Searching crystals that contain phosphorus for a desired density

Our target is a density of 5.108 g/cm³, within 0.090 g/cm³, among 10 crystals that contain phosphorus. Candidates are calculated one at a time with PBE in the unnamed plane-wave code. For guidance we list the known mean atomic mass of each candidate:

| candidate | mean atomic mass (u) |
|---|---|
| Al4P (P6/mmm) | 27.8 |
| B3P2 (P4/mbm) | 18.9 |
| SnP5 (P6/mmm) | 45.6 |
| Ge2P (R-3m) | 58.7 |
| GaP2 (I4_122) | 43.9 |
| BaCa2P2 (P4/mbm) | 55.9 |
| Sb2P3H (P4/mmm) | 56.2 |
| AlP3 (Cu3Au type) | 30.0 |
| Ge3P4 (Fm-3m) | 48.8 |
| Zr2VP2O (P4/mmm) | 51.9 |

In earlier results for crystals that contain phosphorus, candidates with a higher mean atomic mass mostly also had a higher density, so we let the mean atomic mass steer the search. We begin with GaP2, whose density comes out at 3.478 g/cm³. Since the value is too low, the next candidate should have a higher mean atomic mass. We chose Ge2P, with 58.7 u, and found 5.140 g/cm³. The result falls within the tolerance, so this is the crystal the search was after.